Target volume per atom within a set of crystals of space group Cm

The aim is to find which of 13 crystals of space group Cm has a volume per atom of 20.45 Å³, to within 0.80 Å³. The volume per atom is calculated for one candidate at a time with SevenNet-0 in SevenNet.

The search is guided by the mean atomic mass, which is already known for all candidates:

| candidate | mean atomic mass (u) |
|---|---|
| Cd5Se2S3 | 82 |
| Al3GaAs3P | 51 |
| Hf2TiVO8 | 49 |
| Ge2TeSe | 88 |
| SiGeSnC3 | 43 |
| Al2GaInAsP3 | 51 |
| Mg5Se2S3 | 38 |
| AlGa3As3N | 59 |
| Si3GeSn3Pb2C3 | 80 |
| Ge2Bi2Te5 | 133 |
| Zr2HfTiSi8 | 53 |
| Cd5HgTe5Se | 123 |
| Mg2In2CdSiO8 | 39 |

The choice is guided by earlier results for crystals of space group Cm, in which a higher mean atomic mass usually accompanies a larger volume per atom. The search starts with Ge2Bi2Te5, which gives 33.67 Å³. With the value above the target, a candidate with a lower mean atomic mass is needed, and Si3GeSn3Pb2C3 (80 u) gives 22.46 Å³. Drawing a straight line through the two latest results gives a mean atomic mass of about 70 u. AlGa3As3N, with 59 u, is the nearest of those remaining and gives 20.17 Å³. That matches the target of 20.45 Å³ to within tolerance, so this crystal is the one sought, found after three runs.